Adjusting strain along [001] under uniaxial stress to obtain a given volume per atom for MnFe2Ni5Pt4 (P4mm)

The aim is to find, by calculation with PET-OMat-S in UPET 0.3.1, the strain along [001] under uniaxial stress for which the volume per atom of MnFe2Ni5Pt4 (P4mm) equals 12.72 Å³ within 0.01 Å³. Calculations are available at -3, -1.5, 0, +1.5 and +3 % and at no other settings.

A first calculation is made at 0 % and returns 12.77 Å³. The value so far is too high. Since stretching a crystal usually gives it more volume, the next setting is −3 %, which gives 12.68 Å³. A linear estimate from the last two results puts the target near −1.7 %. The closest setting that can be used is −1.5 %, where the result is 12.72 Å³. Since this falls within the tolerance, the search is complete.